## Adjusting pressure to reach a set mean nearest-neighbour distance for Al2Cu (I4/mmm)

Calculations with SevenNet-l3i5 in SevenNet are used to find the pressure at which the mean nearest-neighbour distance of Al2Cu (I4/mmm) equals 2.591 Å to within 0.004 Å. The available settings are limited to 0, 3, 6 and 9 GPa, and no runs are possible in between.

The initial calculation is made at 0 GPa and returns 2.620 Å. Status: the value is too high. It is known that pressure usually brings the atoms closer together. Setting 3 GPa lies on the side this indicates, and its result is 2.593 Å. That meets the target of 2.591 Å within the set tolerance, so no further runs are needed.